## Finding the pressure at which LuYAl2O6 (I-42m) reaches a set lattice parameter c

At which pressure does the lattice parameter c of LuYAl2O6 (I-42m) reach 7.37 Å, within 0.01 Å? PBE+SOC calculations in the unnamed code answer this. The accessible settings are limited to 0, 5, 10, 15 and 20 GPa.

A first calculation at 0 GPa returns 7.44 Å.

The value so far is too high. Since pressure usually shortens the lattice parameters, the next run uses 10 GPa, which gives 7.37 Å.

This matches the target within the tolerance. The search ends here, after two runs.